## Finding the strain along [0001] under uniaxial stress that gives Cu6Hg3As4S12 (R3) the volume per atom we want

The question here is simple: which strain along [0001] under uniaxial stress gives Cu6Hg3As4S12 (R3) a volume per atom of 20.261 Å³, to within 0.020 Å³? We answer it step by step with MACE-MPA-0+D3(BJ) calculations in MACE 0.3.16. Runs are possible at -1.5, 0, +1.5 and +3 %, and at no other settings in between or beyond these.

Starting at +3 %, we obtain 20.392 Å³. So far the value is too high. Since stretching a crystal usually gives it more volume, the next setting to try is +1.5 %, which gives 20.272 Å³. That is close enough. The answer is +1.5 %, giving 20.272 Å³, found in two runs.